AlGa4InN6 (Cm): adjusting biaxial strain in the (010) plane to reach a required in-plane stress

At which biaxial strain in the (010) plane does the in-plane stress of AlGa4InN6 (Cm) reach −7.406 GPa, within 0.700 GPa? This is answered by calculations with PBEsol in VASP. For this question, the available settings are -2, -1, +1 and +2 % only.

The search starts at −1 %. The result there is −3.613 GPa. Result so far: too high. Physical basis for the next step: more stretching needs more tensile stress. Next setting: −2 %, giving −7.206 GPa. This meets the target of −7.406 GPa within the tolerance. The search is complete.